Selecting one of the crystals that contain boron by its mean nearest-neighbour distance

The search covered 12 crystals that contain boron, and the aim was a mean nearest-neighbour distance of 2.1230 Å, within 0.0300 Å. The mean nearest-neighbour distance was obtained for each candidate in turn with MACE-MPA-0 in MACE.

The values of the mean atomic mass, known in advance for each candidate, are collected below.

```
candidate      structure  mean atomic mass (u)
Mn2GaB            Pmn2_1                    48
GdB12              Fm-3m                    22
Al3B3Bi2SbAs3         Cm                    73
InBSb2               R3m                    92
AlGa2BN4              Pm                    29
AlGaBSb3          C222_1                    79
YIn4B3N8            P3m1                    43
Ba2RuBO6           Fm-3m                    48
AgSiBO4              I-4                    30
In3BP2N2           P-4m2                    56
In2WB2              Imm2                    87
Hf4BNO2             P2/m                    96
```

Earlier results for crystals that contain boron had shown that those with a higher mean atomic mass mostly had a larger mean nearest-neighbour distance, and this guided the choice.

1. A first calculation, for InBSb2, gave a mean nearest-neighbour distance of 2.4444 Å.
2. The result exceeded the target, and a candidate with a lower mean atomic mass was chosen, In3BP2N2 at 56 u. This gave 2.1410 Å.

This crystal was therefore the one sought, and the search ended after two runs.